# Finding the strain along [1-100] under uniaxial stress at which HfSn3S8 (R-3m) has a desired volume per atom

Calculations with PBE in CP2K were used to locate the strain along [1-100] under uniaxial stress at which the volume per atom of HfSn3S8 (R-3m) came to 24.196 Å³, within 0.010 Å³. Only the settings -1.5, -1, -0.5 and 0 % were available for the calculations.

The first run, at 0 %, gave 24.397 Å³. It is known that stretching a crystal usually gives it more volume. As the current value was too high, −0.5 % was tried next and yielded 24.330 Å³. A straight line through the last two runs reached the target at about −1.50 %. The nearest available setting, −1.5 %, gave 24.198 Å³. This met the target of 24.196 Å³ within the tolerance, completing the search after three runs.

The runs were performed in the sequence given in the following table.

```
strain (%),volume per atom (Å³)
0,24.397
-0.5,24.330
-1.5,24.198
```